Finding the pressure that gives MoSe2 (P6_3/mmc) a set mean nearest-neighbour distance

We calculate the mean nearest-neighbour distance of MoSe2 (P6_3/mmc) with PBE+D3(BJ) in GPAW 26.7.0 at several values of the pressure until it equals 2.521 Å within 0.001 Å. Only the settings 0, 1, 2 and 4 GPa are available for runs.

The first run, at 0 GPa, gives 2.526 Å. The value is too high. Since pressure usually brings the atoms closer together, the next setting is 2 GPa, which gives 2.518 Å. Drawing a straight line through the last two results gives roughly 1.2 GPa. The closest setting, 1 GPa, yields 2.521 Å. This is within the tolerance of the target, so the search ends.